We look for the biaxial strain in the (100) plane that brings the volume per atom of GaNi5P (P4/mmm) to 11.091 Å³, within 0.020 Å³, using PBEsol calculations in the unnamed plane-wave code. Only the settings -1.6, -0.8, 0, +0.8 and +1.6 % are available for runs.

Starting at -1.6 %, the result is 10.984 Å³.

So far the value is too low, and stretching a crystal usually gives it more volume. Hence the next run uses -0.8 %. Result: 11.077 Å³.

This lies within the tolerance of the target, so no further run is needed. Total: two runs.